# Finding a crystal with a given band gap among crystals that contain rubidium

Task: among 12 crystals that contain rubidium, find one with a band gap of 2.11 eV, within 0.20 eV. Each candidate is calculated in turn with MS2 in GPAW. Relaxation of the structures was done earlier, with PBEsol.

The candidates and their known mean atomic mass are listed here.

```
candidate   structure  mean atomic mass (u)
Rb2AgSbI6      P4/mmm                 116.2
Rb2KCrF6        Fm-3m                  37.6
RbKAl2F8         Cmmm                  27.5
Rb2AuSbI6      P4/mmm                 125.1
Rb2GaAuH6       Fm-3m                  44.4
RbAuBr4        P2_1/c                 100.3
Rb2KFeF6        Fm-3m                  38.0
CsRbSiI5Br       Imm2                 106.8
RbYS2            R-3m                  59.6
RbBSe3         P2_1/c                  66.6
CsRbSnCl6       F-43m                  61.1
Rb2GaAuF6       Fm-3m                  55.2
```

The rule for crystals that contain rubidium is simple. A higher mean atomic mass mostly comes with a smaller band gap. So mean atomic mass guides the search.

We begin with RbYS2 and get 2.69 eV. The value is too high. A higher mean atomic mass should help, so we try RbBSe3 (66.6 u). It gives 2.02 eV. This crystal fits. The search stops here.